Finding a target volume per atom among crystals of space group Pmm2

The task is to find, among 8 crystals of space group Pmm2, a crystal whose volume per atom is 11.44 Å³ within 0.70 Å³. I run PBE in the unnamed code for one candidate after another. The following table gives the known mean atomic mass of every candidate.

```
candidate	mean atomic mass (u)
Al3BP4	27
In5Sb3As2	109
Na3PdB	37
WC3	55
Ti3NiSi4	39
Ga4Sb3As	90
B	11
GaAl3As4	56
```

In earlier results for crystals of space group Pmm2, the mean atomic mass and the volume per atom mostly rise together: a higher mean atomic mass usually means a larger volume per atom. I let this guide the search.

I begin the search with GaAl3As4 and obtain 23.55 Å³. Since the value is too high, I move to B, whose mean atomic mass is lower at 11 u. The result is 7.91 Å³. From a linear estimate through the last two results, I expect the target near a mean atomic mass of 21 u. The closest remaining candidate is Al3BP4, at 27 u. It yields 18.37 Å³. After three runs, I have not found the crystal I am looking for. The results so far and the rule that guided the search put its mean atomic mass between 11 u and 27 u, but none of the candidates I have not yet tried falls in that range. The closest result was for B, at 7.91 Å³.